The task is to find, among 11 crystals of space group Pm, one whose effective electron mass is 0.32 mₑ, within 0.01 mₑ. I calculate candidates one by one with PBEsol in VASP 6.6.1. The table below lists the band gap of each candidate from earlier calculations.

| candidate | band gap (eV) |
|---|---|
| LaLu2YO6 | 3.531 |
| YScIn2N4 | 1.181 |
| Cs2Mg2I3Cl3 | 3.720 |
| Mg3CdHgSe4S | 0.639 |
| AlGaIn2SeS3 | 1.139 |
| MgZn3Cd4Te5Se3 | 0.633 |
| Y2Sc3In3N8 | 0.833 |
| Ag3AuHg4Te4I4 | 0.832 |
| Mg2Zn2Te3S | 0.521 |
| NaCuH2S2 | 1.499 |
| Mg2BeCd2HgTe6 | 1.083 |

For crystals of space group Pm, earlier results show the band gap and the effective electron mass mostly rising together. I use this to pick the next candidate.

First comes Mg2Zn2Te3S. Its effective electron mass is 0.12 mₑ. Since the result lies below the target, I pick NaCuH2S2, whose band gap is larger at 1.499 eV. It gives 0.32 mₑ. It falls within the tolerance, so this crystal is the one, found after two runs.